The aim is to find the biaxial strain in the (0001) plane that gives NiPSe3 (R-3) a volume per atom of 21.061 Å³, to within 0.030 Å³. Runs with rev-vdW-DF2 in VASP 6.6.1 settle the question. Runs are available only at the following settings: -1.5, -0.75, 0, +0.75 and +1.5 %.

The search starts at +1.5 %, which gives 21.244 Å³.
So far the result is too high. It is known that stretching a crystal usually gives it more volume, which points the search toward 0 %. That run gives 20.910 Å³.
A straight line through the last two runs reaches the target at about +0.68 %. The nearest available setting is +0.75 %, which gives 21.079 Å³.
That is within the tolerance, so the search ends here.

Here is the full list of runs, kept in the order in which they were made.

| strain (%) | volume per atom (Å³) |
|---|---|
| 1.5 | 21.244 |
| 0 | 20.910 |
| 0.75 | 21.079 |